Selecting among crystals that contain titanium by their band gaps

The aim is to find, among 9 crystals that contain titanium, one with a band gap of 2.27 eV to within 0.07 eV. I compute the band gap for one candidate at a time using PBEsol in SIESTA 5.4.2. The geometries come from an earlier relaxation with HSE06, not from the method used for the properties. For guidance, the table below gives the known mean atomic mass of each candidate.

| candidate | mean atomic mass (u) |
|---|---|
| ZrHfTi2O8 (Cmmm) | 41.12 |
| HfTiO4 (I4_1md) | 48.39 |
| Na2TiZnSe3S (Cm) | 53.52 |
| Zr2HfTiS4O4 (C2) | 50.09 |
| Zr2HfTiS2O6 (C2) | 47.41 |
| ZrTi2GeO8 (Cmmm) | 32.30 |
| TiZnO3 (R-3) | 32.25 |
| Na4TiZn2SnSe6S2 (Cm) | 57.95 |
| CaTiO3 (I4/mcm) | 27.19 |

Among crystals that contain titanium, a higher mean atomic mass has mostly gone with a smaller band gap in earlier results, and I rely on this to choose among the candidates. I start with Zr2HfTiS2O6, whose band gap comes out as 1.28 eV. With the result below the target, I move to ZrTi2GeO8, whose mean atomic mass of 32.30 u is lower. The calculation gives 1.85 eV. The value lies below the target, so I select CaTiO3, with a lower mean atomic mass of 27.19 u. I find 2.29 eV. I therefore take this crystal as the one I was looking for, since its result meets the target within the tolerance. In total I made three runs.